# Screening crystals of two elements for a set value of isotopically pure lattice thermal conductivity at 300 K

Candidates from a set of 12 crystals of two elements are calculated in turn, with PET-OMat-S in UPET, until one has an isotopically pure lattice thermal conductivity at 300 K within 20.00 W/(m K) of 300.20 W/(m K).

Listed below is the mean atomic mass, already available, for each candidate.

| candidate | structure | mean atomic mass (u) |
|---|---|---|
| GaSb | R-3m | 95.74 |
| Si7Ge | I-42m | 33.65 |
| BeS | wurtzite | 20.54 |
| BP | R-3m | 20.89 |
| SiGe3 | P-3m1 | 61.49 |
| FeSe2 | Pnnm | 71.26 |
| BP | zinc blende | 20.89 |
| Na2Te | antifluorite | 57.86 |
| IrAs2 | P2_1/c | 114.02 |
| MgSe | rock salt | 51.64 |
| BeO | wurtzite | 12.51 |
| CaS | rock salt | 36.07 |

Previous results for crystals of two elements relate the two properties. Those with a higher mean atomic mass mostly have a lower isotopically pure lattice thermal conductivity at 300 K, and this directs the choice.

1. Starting with SiGe3, the result is 38.26 W/(m K).
2. Since the value is too low, the search moves to a lower mean atomic mass. BeS, with 20.54 u, gives 129.37 W/(m K).
3. A value below the target calls for a lower mean atomic mass. The choice is BeO, whose mean atomic mass is 12.51 u, and its result is 303.32 W/(m K).

This crystal is the one sought, and the search ends.